## Screening crystals of space group P2_1/m for a set value of shear modulus

We look for a crystal among 9 crystals of space group P2_1/m with a shear modulus of 85.0 GPa, to within 6.0 GPa. Each run covers one candidate, with PET-OMAD-S in UPET. The mean nearest-neighbour distance of each candidate is known from earlier calculations:

```json
[
  {"candidate": "TaNbSe3", "mean nearest-neighbour distance (Å)": 2.5644},
  {"candidate": "Pt2TeS", "mean nearest-neighbour distance (Å)": 2.3877},
  {"candidate": "Cu2AgSn", "mean nearest-neighbour distance (Å)": 2.6377},
  {"candidate": "In6Se7", "mean nearest-neighbour distance (Å)": 2.7215},
  {"candidate": "CuAg2Sn", "mean nearest-neighbour distance (Å)": 2.7433},
  {"candidate": "Ta3VC4", "mean nearest-neighbour distance (Å)": 2.1528},
  {"candidate": "PdSnTe2", "mean nearest-neighbour distance (Å)": 2.6846},
  {"candidate": "YSc2N3", "mean nearest-neighbour distance (Å)": 2.2474},
  {"candidate": "Hf3CN2", "mean nearest-neighbour distance (Å)": 2.2452}
]
```

Earlier results for crystals of space group P2_1/m show that those with a larger mean nearest-neighbour distance mostly have a lower shear modulus. This guides the choice. In6Se7 comes first and gives 16.9 GPa. The result is below the target, so the next candidate has a smaller mean nearest-neighbour distance. Pt2TeS, at 2.3877 Å, gives 27.6 GPa. Below target. The next candidate, Ta3VC4, has a smaller mean nearest-neighbour distance of 2.1528 Å and gives 167.5 GPa. A straight line through the last two results puts the target at a mean nearest-neighbour distance of about 2.2913 Å. Of the remaining candidates, YSc2N3 comes nearest (2.2474 Å) and gives 141.1 GPa. With all four runs done, the search has not reached its target of 85.0 GPa. The mean nearest-neighbour distance sought should fall between 2.2474 Å and 2.3877 Å, as the results and the search rule indicate, but the untried candidates all lie outside that range. The closest value, 141.1 GPa, belongs to YSc2N3.